### Finding the pressure at which InCuAg2 (P3m1) reaches a set density

The question is at which pressure the density of InCuAg2 (P3m1) comes to 9.83 g/cm³, within 0.07 g/cm³. The runs use PET-MAD-S 1.6 in UPET. The available settings are 0, 4, 8, 12 and 16 GPa. No other setting can be run.

Start at 0 GPa. The run gives 9.38 g/cm³. Result so far: too low. From physics, pressure raises the density. The search therefore continues with 4 GPa, which gives 9.80 g/cm³. This matches 9.83 g/cm³ within the tolerance. The search stops after two runs.